**Search among crystals of three elements for a chosen band gap**

LDA calculations in GPAW are used to find, among 8 crystals of three elements, one with a band gap of 2.5 eV. A result within 0.1 eV counts as a match. Candidates are calculated one by one. The crystal structures had been relaxed with PBEsol before these calculations. Each candidate is listed below with its mean atomic mass, which is already known.

```
candidate  structure  mean atomic mass (u)
NiCuRh          P3m1                 75.05
MgGa2O4          R3m                 32.54
Cu2AgN        P4/mmm                 62.24
NiSn8Sb         C222                113.01
SiGe3O8         Immm                 31.16
LiGaO2           R3m                 27.17
Cu2AgAu         P3m1                107.98
ZnSiO3          R-3c                 28.29
```

Among crystals of three elements, those with a higher mean atomic mass mostly have a smaller band gap. The search uses this as a guide.

First candidate: Cu2AgAu, with a band gap of 0.0 eV. This is too low. A crystal with a lower mean atomic mass is next: MgGa2O4, with 32.54 u. It gives 2.6 eV. This crystal is the match. The search took two runs.